At which biaxial strain in the (0001) plane does the mean nearest-neighbour distance of BiSb5Te6 (P3m1) come to 3.0473 Å, within 0.0010 Å? This was determined from PBE+D3(BJ) calculations in VASP. Within this study, runs can be made at 0, +0.8, +1.6 and +2.4 % and at no other setting.

Our initial setting of +0.8 % gives 3.0403 Å. At this stage the result was too low. It is known that stretching a crystal usually moves its atoms apart, so +1.6 % was chosen next, giving 3.0476 Å. Since this result is within the tolerance, no further runs were needed. In total, the search took two runs. By interpolation between the calculated points, 3.0473 Å is attained at about +1.567 %.